Which of the crystals of space group P4/mmm has the mean nearest-neighbour distance we want?

Which of 11 crystals of space group P4/mmm has a mean nearest-neighbour distance of 2.1667 Å, within 0.0400 Å? I calculate the mean nearest-neighbour distance with PET-MAD-S 1.6 in UPET 0.3.1, one candidate at a time. The mean atomic mass is known for all candidates. The table below shows it.

```
candidate,mean atomic mass (u)
BaAlS2F,49
Sn2TeS,99
Zr2TiZn,74
Ta3Nb,159
Hf3TiC4,79
Ge2TeS,76
NbRuN2,55
TiTaCN,64
Sc3AlN4,27
Pb2TeS,144
HfTiCN,63
```

For crystals of space group P4/mmm, a higher mean atomic mass has mostly gone with a larger mean nearest-neighbour distance in earlier results, and this guides my choice.

My first calculation is for Sc3AlN4, which gives 2.1120 Å. The result is below the target. I therefore choose NbRuN2, with a higher mean atomic mass of 55 u, and get 2.1376 Å. This is the crystal I was after, which ends the search.